Dependence of the minimum direct gap of WO3 (ReO3 type) on the shear strain between [001] and [110]

Calculations with LDA, performed in Quantum ESPRESSO 7.5, are used to find the shear strain between [001] and [110] at which WO3 (ReO3 type) has a minimum direct gap of 1.56 eV, allowing a deviation of 0.01 eV. Calculations are available only at the settings 0, +2.25, +4.5 and +6.75 %.

Starting at 0 %, the calculation produces 1.61 eV. First run: extreme setting, value too high. Only the settings on one side remain, so +2.25 % comes next. Result: 1.56 eV. That result is within the tolerance, and the search is complete after two runs.